The target is a minimum direct gap of 4.388 eV with a tolerance of 0.100 eV, among 11 crystals of space group Imm2. Calculations use r2SCAN in VASP, one candidate at a time. Known mean nearest-neighbour distances from earlier calculations, one per candidate:

```
candidate    mean nearest-neighbour distance (Å)
Al2Ga3Sb4As                                2.609
Al4AgAu3O8                                 1.961
Zr2SiGeO8                                  1.856
Cd4HgTe3Se2                                2.757
Ga3AsP2                                    2.372
MgCdHgTe3                                  2.818
Al2SeS2                                    2.300
Zn3Cd2O5                                   2.015
As3N5                                      1.812
TiSiO4                                     1.663
SiGe3                                      2.410
```

Earlier results for crystals of space group Imm2 show that those with a larger mean nearest-neighbour distance mostly have a smaller minimum direct gap. This guides the choice.

1. SiGe3 is calculated first and gives 0.417 eV.
2. The result lies below the target. A crystal with a smaller mean nearest-neighbour distance comes next, TiSiO4 (1.663 Å), and gives 4.426 eV.

That matches the target of 4.388 eV, and the search among the crystals stops here.